Target band gap among crystals with the cubic perovskite structure

Which of 12 crystals with the cubic perovskite structure has a band gap of 1.1 eV, within 0.2 eV? Candidates are calculated one at a time with G0W0@PBE in ABINIT. Before these calculations, each structure was relaxed with PBE. The following table gives the mean atomic mass of every candidate, known in advance.

```
candidate  mean atomic mass (u)
CaSnO3                       41
KCdF3                        42
CsHgF3                       78
RbGeI3                      108
SrHfO3                       63
LaScO3                       46
NaTaO3                       50
CaZrO3                       36
KCaF3                        27
SrZrO3                       45
CsGeI3                      117
SrTiO3                       37
```

Earlier results for crystals with the cubic perovskite structure indicate that those with a higher mean atomic mass mostly have a smaller band gap, and the search uses this.

Starting with SrTiO3, the result is 3.2 eV. This is too high, so the next candidate has a higher mean atomic mass: SrHfO3, with 63 u. It gives 5.5 eV. For SrHfO3, the result moved the wrong way despite its mean atomic mass, so the rule of thumb is not exact. The search goes on. Next, with a higher mean atomic mass: CsGeI3 (117 u), giving 1.1 eV. This is the crystal being looked for. The search ends after three runs.